Tuning the band gap of MgSiO3 (C2/c) by strain along [001] under uniaxial stress

We searched for the strain along [001] under uniaxial stress that brings the band gap of MgSiO3 (C2/c) to 4.59 eV within 0.01 eV, calculating each setting with PBE in VASP. The available runs are restricted to -2, -1, 0, +1 and +2 %, and intermediate settings were not computed.

At 0 %, the starting point, the result is 4.56 eV.

As the result is too low and the direction is not yet known, a second run at -1 % followed, giving 4.59 eV.

This is within the tolerance, which ends the search after two runs.